Young's modulus of RbHf2AlO6 (P4/mmm) as a function of share of O replaced by S

This search determines the share of O replaced by S that brings the Young's modulus of RbHf2AlO6 (P4/mmm) to 213 GPa (tolerance 6 GPa). Each run is a SevenNet-l3i5+D3(BJ) calculation in SevenNet. Runs are available only at 0, 16.7, 66.7, 83.3 and 100 %.

The search starts at 100 %, where the value is 83 GPa. A run at one limit of the range gave a value that is too low. The search can only move inward from there. Next comes 66.7 %, with a result of 112 GPa.

The last step went the right way but not far enough, so the next run is at 16.7 %. It gives 177 GPa. The step helped but did not suffice. At 0 %, further along, the result is 210 GPa. The value falls inside the tolerance, and the search ends here.

The following table gives every run in the sequence in which it was carried out.

```
share replaced (%)	Young's modulus (GPa)
100	83
66.7	112
16.7	177
0	210
```